### Adjustment of the mean nearest-neighbour distance of HfTi2NbO8 (Pmmm) by biaxial strain in the (001) plane

The question addressed here is what biaxial strain in the (001) plane gives HfTi2NbO8 (Pmmm) a mean nearest-neighbour distance of 1.998 Å, within 0.001 Å. It is answered by a sequence of PBEsol calculations in CP2K. Calculations are available only at the following settings: -1, 0, +1 and +2 %.

At 0 %, the initial calculation yields 1.987 Å.

So far the result is too low. It is known that stretching a crystal usually moves its atoms apart. The search therefore moves to +1 %, which yields 1.996 Å.

The direction of the last step was correct, but its size was too small. Continuing in the same direction, the run at +2 % gives 2.002 Å.

No available setting meets the tolerance. The target of 1.998 Å lies between the results for the neighbouring settings +1 % and +2 %, but neither is close enough. The closer of the two is +1 %, with 1.996 Å. Linear interpolation between the two results reaches the target at about +1.3 %.

Each of the preceding runs appears below, listed in the order of calculation.

\begin{tabular}{lr}
\hline
strain (\%) & mean nearest-neighbour distance (Å) \\
\hline
0 & 1.987 \\
1 & 1.996 \\
2 & 2.002 \\
\hline
\end{tabular}